Si (diamond): the share of Si replaced by Ge that gives a chosen lattice parameter a

At which share of Si replaced by Ge does the lattice parameter a of Si (diamond) come to 5.5459 Å? The tolerance is 0.0100 Å. Runs are done with r2SCAN+rVV10 in VASP 6.6.1. Calculations can be done for 0, 25, 50, 75 and 100 % and for no other settings.

The first run is at 25 %. It gives 5.4863 Å. Below target. With one point the trend is unknown, so 75 % is tried next. Result: 5.6035 Å. A straight line through the last two runs reaches the target at about 50 %. The nearest available setting is 50 %. It gives 5.5434 Å. This is within the tolerance. The search ends here.